# Tuning the band gap of NaCl (rock salt) by pressure

This search finds the pressure for which NaCl (rock salt) reaches a band gap of 5.72 eV, with a tolerance of 0.04 eV. Runs use AM05 in ABINIT. Only the following settings are available for runs: 0, 2, 4, 6 and 8 GPa.

The first run, at 2 GPa, gives 5.30 eV. Below target, direction unknown. Next run at 6 GPa: 5.72 eV. With this result inside the tolerance, the search ends. It took two runs.